Among 13 crystals that contain iodine, we seek a crystal whose effective electron mass equals 0.13 mₑ to within 0.03 mₑ. Candidates are calculated one after the other with PBEsol, using VASP. For each candidate, the table below gives the minimum direct gap obtained in previous calculations.

| candidate | structure | minimum direct gap (eV) |
|---|---|---|
| Ba2IN | R-3m | 0.99 |
| Cu2IBr | R3m | 0.57 |
| LiAuI2 | R3m | 0.52 |
| CaHgAsI | Pmm2 | 1.52 |
| KI | CsCl type | 3.68 |
| Zn2PI | R3m | 0.79 |
| SeICl | R-3 | 1.22 |
| Tl3IBr2 | P-6m2 | 1.61 |
| Ca2SbI | P3m1 | 1.87 |
| CsIF2 | R-3m | 2.71 |
| BaIF | P4/nmm | 3.77 |
| Tl2ICl | Amm2 | 1.60 |
| Rb2TeI3Cl3 | R3m | 1.99 |

Within crystals that contain iodine, those with a larger minimum direct gap have in earlier results mostly shown a larger effective electron mass. The next candidate is chosen with this in mind.

Tl3IBr2 is calculated first and gives 0.22 mₑ. Being above the target, the result points to a crystal with a smaller minimum direct gap. For CaHgAsI, with 1.52 eV, the calculation gives 0.27 mₑ. Against the expected tendency, CaHgAsI lies further from the target than the previous candidate. The minimum direct gap is thus not the only factor, and the search goes on. Being above the target, the result points to a crystal with a smaller minimum direct gap. For Ba2IN, with 0.99 eV, the calculation gives 0.51 mₑ. Contrary to expectation, the calculation for Ba2IN moves the result away from the target. The minimum direct gap is therefore not decisive by itself. The search is continued. Being above the target, the result points to a crystal with a smaller minimum direct gap. For Cu2IBr, with 0.57 eV, the calculation gives 0.14 mₑ. Since this crystal matches the target of 0.13 mₑ, the search concludes with it.